We search 13 crystals that contain lithium for an effective hole mass of 1.876 mₑ, within 0.080 mₑ, calculating one candidate after another with PBE in the unnamed code. For each candidate, the band gap is already known from earlier calculations, as listed here.

```
candidate      structure  band gap (eV)
LiC                 Immm          3.312
Sr3Li4PbN4         I-42m          0.727
NaLiTaNbS6            R3          0.927
LiAuTe              Fddd          1.263
Li2O        antifluorite          4.984
BaLi2Si4            Ima2          0.894
Li2NbVO6             R-3          1.329
LiInAg6O4           R-3m          0.679
Li4CdP2             R-3m          0.711
LiTaO3              R-3c          3.256
Li2TaNbS6             R3          0.856
LiReO4             Fd-3m          4.146
LiAu7O4             C2/m          0.376
```

Earlier results for crystals that contain lithium show that those with a larger band gap mostly have a larger effective hole mass. We use this to choose the next candidate.

1. For Li2TaNbS6, the first candidate, the effective hole mass is 0.738 mₑ.
2. Too low, which points to a larger band gap. LiTaO3, at 3.256 eV, gives 1.777 mₑ.
3. From the last two results, a straight line gives a band gap of about 3.485 eV. Closest among the rest is LiC at 3.312 eV, which gives 1.866 mₑ.

That is close enough to 1.876 mₑ. This crystal is the answer, and the search took three runs.